We want the biaxial strain in the (110) plane at which the minimum direct gap of CsPbBr2Cl (P4/mmm) reaches 1.146 eV, within 0.010 eV, and we find it with PBEsol calculations in FLEUR MaX-R8.1. Before these calculations, we relax the crystal structures with a different method, LDA. The settings we can actually compute are -2, -1, 0, +1 and +2 %, and that is the full list.

At 0 %, our first calculation gives 1.254 eV.

We're above the target, but with a single run we can't tell which direction helps. So we run at +1 % and get 1.284 eV.

Wrong direction. We go to the other side, to -1 %, and get 1.143 eV.

That is within the tolerance, so we stop here after three runs.